At which strain along [001] under uniaxial stress does the volume per atom of HfTi2VO8 (Pmmm) reach 10.89 Å³, within 0.01 Å³? To answer this I ran calculations with CHGNet 0.3.0 in the chgnet package. The calculations can only be carried out at -3, -2, -1 and 0 %, so the answer is limited to these settings.

A first run at 0 % gave a value of 11.10 Å³.

It is known that stretching a crystal usually gives it more volume. As the value was too high, the next run used -1 %, and the result was 11.03 Å³.

A linear estimate from the last two runs places the target at about -3.0 %. I ran the nearest available setting, -3 %, and obtained 10.89 Å³.

With this result the target is met within the tolerance, after three runs.

The following table summarises each run in turn, from first to last.

| strain (%) | volume per atom (Å³) |
|---|---|
| 0 | 11.10 |
| -1 | 11.03 |
| -3 | 10.89 |